### Setting the strain normal to the plane of TaWN2 (P3m1) by varying the biaxial strain in the (0001) plane

The strain normal to the plane of TaWN2 (P3m1) depends on the biaxial strain in the (0001) plane. Runs with PBE in VASP are used to find where it comes to -1.4 %, within 0.1 %. Runs can only be done at -1.6, -0.8, +0.8 and +1.6 %. Nothing in between is available.

We start at -0.8 % and obtain 0.7 %.

So far the result is too high. It is known that a crystal that is stretched in a plane usually gets thinner across it. This points to +0.8 % as the next setting, and it gives -0.7 %.

A straight line through the two latest runs crosses the target at about +1.60 %. The run at +1.6 %, nearest to this, gives -1.4 %.

The target of -1.4 % is met within the tolerance, and the search finishes after three runs.